### A crystal with a chosen work function among films that contain tin

The task is to find which of 10 films that contain tin has a work function of 4.04 eV, within 0.02 eV. The work function is calculated for one candidate at a time, with PBE in GPAW.

Earlier calculations supply the mean nearest-neighbour distance. The table gives it for every candidate.

```
candidate        crystal structure                    film  mean nearest-neighbour distance (Å)
Al6Cd2Sn(100)                    –  9 Å, Sn at the surface                                 2.81
InSn(010)                     C2/m                  11.3 Å                                 3.09
Cu3AuSn4(10-10)              P-3m1                   7.4 Å                                 2.62
Mn3Sn(0001)               P6_3/mmc                   6.5 Å                                 2.58
MnNi2Sn(110)               Heusler                   8.6 Å                                 2.54
SnPbTe2(11-20)                R-3m                   6.9 Å                                 3.12
MnGeSn(100)                 P4/nmm                   8.6 Å                                 2.54
GaSn(10-10)              NiAs type                   7.6 Å                                 2.75
Si2Ge2SnC(010)                  Cm                   5.5 Å                                 2.10
CeSn3(111)                       –  8 Å, Ce at the surface                                 3.28
```

Earlier results cover films that contain tin. In them, a smaller work function usually accompanies a larger mean nearest-neighbour distance. That trend guides which candidate comes next.

A first calculation for MnGeSn(100) gives 4.35 eV. The result is too high. Next comes InSn(010), with a larger mean nearest-neighbour distance of 3.09 Å. Its value is 4.05 eV. This crystal is the one sought. The search ends.